## Finding the pressure that gives TiMo (Cmmm) a target volume per atom

We want the volume per atom of TiMo (Cmmm) to come to 14.77 Å³, give or take 0.06 Å³, and we look for the pressure that does this. Each run is a PBE calculation in VASP. The available settings are 0, 4, 8, 12 and 16 GPa, and no others can be used for a run.

We begin with 0 GPa, which gives 15.94 Å³.

The current value is too high, and since pressure lowers the volume per atom, we choose 4 GPa for the next run. It yields 15.60 Å³.

A linear estimate from the last two runs puts the target near 13.8 GPa. We run at 12 GPa, the closest available setting, and get 15.01 Å³.

From the last two runs, a straight line suggests 15.3 GPa. We take the nearest available setting, 16 GPa, and obtain 14.74 Å³.

That is within the tolerance, and the search ends here.

For reference, all of these runs are collected here in the order they were carried out.

| pressure (GPa) | volume per atom (Å³) |
|---|---|
| 0 | 15.94 |
| 4 | 15.60 |
| 12 | 15.01 |
| 16 | 14.74 |